The question for GeSnTeSe (Pm) is at which pressure its mean nearest-neighbour distance reaches 2.7203 Å, within 0.0004 Å. We answer it with LDA calculations in SIESTA. The available settings are 0, 0.5, 1 and 1.5 GPa, and any answer must come from this list.

At 0 GPa, the starting point, the result is 2.7233 Å. Our current value was too high. Physics helps here: pressure usually brings the atoms closer together. That fixes the side of the next setting, 0.5 GPa, and the run there gave 2.7201 Å. That result falls inside the tolerance, and the search ends after two runs.